**Setting the maximum zone-centre phonon frequency without LO shift of BaSe (rock salt) by adjusting the pressure**

At what pressure does BaSe (rock salt) get a maximum zone-centre phonon frequency without LO shift of 108.11 cm⁻¹, within 0.50 cm⁻¹? Calculations with PET-OMat-S in UPET answer that. As for the grid, it covers 0, 0.5, 1 and 1.5 GPa and nothing in between, since no other settings could be run.

First try: 0 GPa, which gives 98.72 cm⁻¹. With the first run at the end of the range already too low, the search could only move one way. Running 0.5 GPa gave 102.06 cm⁻¹. From a linear estimate through the last two runs, the target should be near 1.41 GPa. The closest available setting, 1.5 GPa, gives 108.08 cm⁻¹. With that, the target is met within tolerance and no further runs are needed.